The target is a density of states near the Fermi level of 0.86 states/eV per atom for Ta2C (CdI2 type), within 0.02 states/eV per atom. The corresponding thickness of a film with (10-10) faces is located by a sequence of PBE calculations in GPAW 26.7.0. Only the settings 5.4, 8.1, 10.8 and 13.5 Å are accessible to the calculations.

The search begins at 5.4 Å, where the value is 1.01 states/eV per atom. The search began at an extreme of the available settings. The value obtained there was too high, which leaves only settings on one side. Of these, 8.1 Å is taken next and gives 0.86 states/eV per atom. The target, 0.86 states/eV per atom, is thus reached within the tolerance after two runs.